Choosing the strain along [010] under uniaxial stress that gives SrSnO3 (Imma) a wanted density

The question is at which strain along [010] under uniaxial stress the density of SrSnO3 (Imma) reaches 6.23 g/cm³, within 0.01 g/cm³. Calculations with rigid-ion Morse in LAMMPS 22 Jul 2025 answer it. The available settings are limited to 0, +1.2, +2.4 and +3.6 %.

The search starts at 0 %. The result is 6.31 g/cm³. At this point the value is too high. The relevant fact is that stretching a crystal usually lowers its density. This points to +1.2 % as the next setting. The run gives 6.27 g/cm³. Drawing a straight line through the last two results gives about +2.4 % for the target. The nearest setting available is +2.4 %. It yields 6.23 g/cm³. The result lies within the tolerance. The search took three runs in total.